## Screening crystals of space group Pm-3m for a specified volume per atom

To find which of 15 crystals of space group Pm-3m reaches a volume per atom of 32.00 Å³ within 0.80 Å³, the volume per atom is calculated for one candidate after another with MACE-MPA-0 in MACE 0.3.16.

The following table gives the known mean atomic mass of every candidate.

```
candidate  mean atomic mass (u)
Sb                       121.76
Zn3PbSe4                  89.90
TiNb3N4                   47.83
Ba3PbS4                   93.43
Ba3SbN                   109.55
LaSc3B                    56.92
Fe3RhN                    56.89
Fe3PdN                    57.59
Ba3GeS4                   76.61
Sr4TeS3                   71.78
Sr3PbO4                   66.76
Ba3SnS4                   82.37
Y3ScO                     65.53
Mg3PbS4                   51.04
Sr4SeS3                   65.70
```

The choice follows a trend seen in earlier results for crystals of space group Pm-3m: where the mean atomic mass is higher, the volume per atom is mostly larger. Run 1 is Fe3RhN. Its volume per atom is 11.47 Å³. The result falls short of the target. Next is a crystal with a higher mean atomic mass, Ba3SbN (109.55 u), which gives 33.93 Å³. Since the value is above the target, a candidate with a lower mean atomic mass follows: Ba3PbS4, at 93.43 u. Result: 31.99 Å³. This meets the target: Ba3PbS4, with 31.99 Å³.